The target is a density of 5.606 g/cm³ for In6SbAs2P3 (P-4m2). A deviation of up to 0.030 g/cm³ is acceptable. We change the pressure and calculate with GFN1-xTB in tblite. Keep in mind that only a few settings are available. They are 0, 2, 4, 6 and 8 GPa.

At 0 GPa, the first calculation yields 5.174 g/cm³. The current value is too low. Here the physics helps, since pressure raises the density. The next setting is therefore 2 GPa. It gives 5.337 g/cm³.

From the last two runs, a linear estimate gives about 5.3 GPa. The nearest available setting is 6 GPa. It yields 5.611 g/cm³. This value lies within the tolerance. The search ends after three runs.